For PbF2 (fluorite), the pressure giving a bulk modulus of 165.8 GPa within 4.0 GPa is located with PBEsol calculations in Quantum ESPRESSO. Runs exist for 0, 5, 10, 15 and 20 GPa and for no other setting.

We start at 10 GPa, which gives 121.8 GPa. The value is too low. Since a single run gives no direction, a second run follows at 5 GPa, giving 99.9 GPa.

A linear estimate from the last two runs puts the target at about 20.0 GPa. The nearest setting available is 20 GPa, which gives 163.5 GPa. The target is met at 20 GPa, with 163.5 GPa, after three runs.